## Locating the target minimum direct gap in a screen of crystals that contain silicon

We look for a crystal among 10 crystals that contain silicon with a minimum direct gap of 2.967 eV, to within 0.200 eV. Each run covers one candidate, with PBE+rVV10L in VASP. The structures used here had been relaxed with PBEsol.

The mean atomic mass of each candidate is already known:

```
candidate         mean atomic mass (u)
Si3Ge3N8 (R3)                    29.59
SiO2 (P4_12_12)                  20.03
Si5SnC6 (P3m1)                   27.60
Y3Si6N11 (P4bm)                  29.47
Si2Ge (C2/m)                     42.93
Al3Si6N11 (P4bm)                 20.18
SiO2 (I4/mmm)                    20.03
SiO2 (P3_221)                    20.03
SiGe3 (Cm)                       61.49
In2SiGeO7 (Cm)                   40.21
```

Among crystals that contain silicon, a higher mean atomic mass has mostly gone with a smaller minimum direct gap in earlier results, and the choice follows this.

The first calculation, for SiO2 (P4_12_12), gives 5.484 eV.

The result is above the target, so the next candidate has a higher mean atomic mass. In2SiGeO7, at 40.21 u, gives 2.575 eV.

This is too low, so next is a crystal with a lower mean atomic mass: Si3Ge3N8, with 29.59 u. It gives 3.140 eV.

This crystal fits the target within tolerance, so the search stops here.